The search runs over 15 films with (110) faces. The target maximum atomic spin moment is 0.607 μB, within 0.100 μB. One candidate at a time gets an LDA calculation in FLEUR. The structures were relaxed beforehand. That was done with PBEsol. From earlier calculations, we already know the density of states near the Fermi level of each candidate. Here they are.

```
candidate,crystal structure,film,DOS within 0.2 eV of the Fermi level (states/eV per atom)
Fe5Cu2(110),–,"14 Å, Cu at the surface",1.0
Co(110),–,"9 Å, Co at the surface",1.2
Al5Fe2Ni7(110),–,"14 Å, Fe at the surface",0.7
Fe5Ru2(110),–,"14 Å, Ru at the surface",1.2
RaMo2(110),–,"11 Å, Mo at the surface",7.3
Ni2Pt(110),–,"8 Å, Pt at the surface",1.8
FeCoPt2(110),–,"8 Å, Co at the surface",1.2
MnCoPt2(110),–,"8 Å, Mn at the surface",1.3
Fe2Co5(110),–,"9 Å, Fe at the surface",1.2
Ni4PdPt(110),–,"8 Å, Pd at the surface",1.8
CoNiCu2(110),Pmmm,8.1 Å,1.2
Ni4AuPt(110),–,"8 Å, Au at the surface",1.7
MnAlNi2(110),–,"8 Å, Mn at the surface",0.6
FeRh2(110),–,"8 Å, Fe at the surface",1.5
TiFeRu2(110),–,"9 Å, Fe at the surface",0.9
```

Here is a rule of thumb for films with (110) faces. When the density of states near the Fermi level is higher, the maximum atomic spin moment is mostly smaller. Earlier results support this, and we use it to choose.

We calculate Fe2Co5(110) first and get 2.756 μB.

The result is too high, so the next density of states near the Fermi level should be higher. Ni2Pt(110) has 1.8 states/eV per atom. It gives 0.675 μB.

That result falls inside the tolerance. The search ends here with this crystal, after two runs.